Calculations with PET-MAD-S 1.6+D3(BJ) in UPET are used to determine the pressure at which the mean nearest-neighbour distance of ZnPbTe2 (P-6m2) equals 2.757 Å, within a tolerance of 0.001 Å. Runs are available at 0, 0.5, 1 and 1.5 GPa and at no other settings.

The first run, at 0 GPa, gives 2.769 Å.

Because the current value is too high and pressure usually brings the atoms closer together, the setting is moved accordingly. The run at 0.5 GPa gives 2.762 Å.

According to a straight line through the last two points, the target lies at roughly 0.86 GPa. At 1 GPa, the nearest available setting, the value is 2.757 Å.

Since this is within the tolerance, the search is complete.